Among 12 crystals of two elements, the one with a density of 11.59 g/cm³ is to be found, to within 0.40 g/cm³. The candidates are calculated one at a time in VASP 6.6.1 with PBE.

Each candidate has a known mean atomic mass, and these values are listed in the following table.

\begin{tabular}{lrr}
\hline
candidate & structure & mean atomic mass (u) \\
\hline
TaSb & zinc blende & 151.4 \\
BeSe2 & P6/mmm & 55.7 \\
Mg8H & P-3m1 & 21.7 \\
Ti4C3 & Pm-3m & 32.5 \\
TlRu2 & fluorite & 135.5 \\
GaS3 & P4/mmm & 41.5 \\
Mg2C & Pmmm & 20.2 \\
Be3Te4 & R-3m & 76.8 \\
CsP2 & fluorite & 65.0 \\
ScHf2 & P6/mmm & 134.0 \\
Cd2Te & R32 & 117.5 \\
Al2Ni & CdI2 type & 37.6 \\
\hline
\end{tabular}

For crystals of two elements, the mean atomic mass and the density have mostly risen together in earlier results: a higher mean atomic mass went with a higher density. The next candidate is chosen on this basis.

1. A value of 9.92 g/cm³ is obtained for ScHf2, the first candidate.
2. The result lies below the target. For this reason TaSb is taken next, as its mean atomic mass is higher (151.4 u). A value of 12.21 g/cm³ is obtained.
3. A linear estimate from the last two results gives a mean atomic mass of about 146.7 u for the target. Among those left, TlRu2 is nearest with 135.5 u. It gives 11.40 g/cm³.

With this crystal the target is reached, so no further candidates need to be calculated.